Tuning the in-plane stress of RuBiO3 (R3c) by biaxial strain in the (0001) plane

The question is which biaxial strain in the (0001) plane gives RuBiO3 (R3c) an in-plane stress of 3.33 GPa, within 0.30 GPa. Runs at several settings with MACE-MPA-0 in MACE 0.3.16 answer it. For reference, the available settings are -1.6, -0.8, +0.8 and +1.6 %, and no others.

A first run is made at −1.6 %. The result is −3.38 GPa. It is known that more stretching needs more tensile stress. With the current value too low, the next setting to try is +0.8 %, which yields 1.73 GPa.

A straight line through the last two runs reaches the target at about +1.55 %. The nearest available setting is +1.6 %, which gives 3.41 GPa. The value is now close enough to 3.33 GPa, and the search ends after three runs.

The following table gathers these runs in the sequence in which they were performed.

```
strain (%)  in-plane stress (GPa)
−1.6                        −3.38
0.8                          1.73
1.6                          3.41
```